Calculations with M06-SX in VASP were run one candidate at a time to find which of 8 crystals of two elements had a band gap of 5.1 eV, within 0.1 eV. Before these calculations, the structures were relaxed with r2SCAN+rVV10.

For all candidates, the mean atomic mass was available in advance, as listed in the following table.

```
candidate  structure  mean atomic mass (u)
GeSe            P3m1                 75.80
SiTe2      CdI2 type                 94.43
SiTe          Cmc2_1                 77.84
GeTe            P3m1                100.11
BP              Fmm2                 20.89
SnTe          Cmc2_1                123.16
GeS             P3m1                 52.34
BN              Fmm2                 12.41
```

The choice of the next candidate followed earlier results for crystals of two elements, in which a higher mean atomic mass was mostly accompanied by a smaller band gap. The search began with BP. Its band gap was calculated as 0.6 eV. The result was below the target, and we moved to a lower mean atomic mass with BN (12.41 u), which gave 5.0 eV. This was the crystal in question, found after two runs.